Finding the pressure that gives NaN3 (R-3m) a chosen volume per atom

At which pressure does the volume per atom of NaN3 (R-3m) come to 13.990 Å³, within 0.100 Å³? We determine this with r2SCAN in GPAW. The available settings are 0, 1.5, 3 and 6 GPa, and no others.

The first run, at 6 GPa, gives 12.227 Å³.

So far the result is too low, and pressure lowers the volume per atom. The search therefore continues with 1.5 GPa and obtains 13.580 Å³.

A straight line through the last two runs reaches the target at about 0.1 GPa. The nearest available setting is 0 GPa, and it gives 14.269 Å³.

Neither 0 GPa nor 1.5 GPa gives a result within the tolerance, although the target of 13.990 Å³ lies between them and no setting exists in between. The nearest result belongs to 0 GPa, with 14.269 Å³, and a straight line through both results meets the target at approximately 0.6 GPa.